Ge2CO6 (C222): finding the pressure that gives the wanted volume per atom

This search looks for the pressure giving Ge2CO6 (C222) a volume per atom of 13.04 Å³, with a tolerance of 0.06 Å³. Each run is a PET-OMat-S+D3(BJ) calculation in UPET. Runs can only be done at 0, 2.5, 5 and 7.5 GPa. Nothing in between is available.

A first calculation at 0 GPa comes out at 13.19 Å³.

2.5 GPa was chosen next because pressure lowers the volume per atom and the last value was too high. It comes out at 12.90 Å³.

Search ends without a match. The target of 13.04 Å³ falls between the results for 0 GPa and 2.5 GPa, adjacent settings, and both miss by more than the tolerance. Best available: 2.5 GPa, giving 12.90 Å³. Linear interpolation puts the target at roughly 1.3 GPa.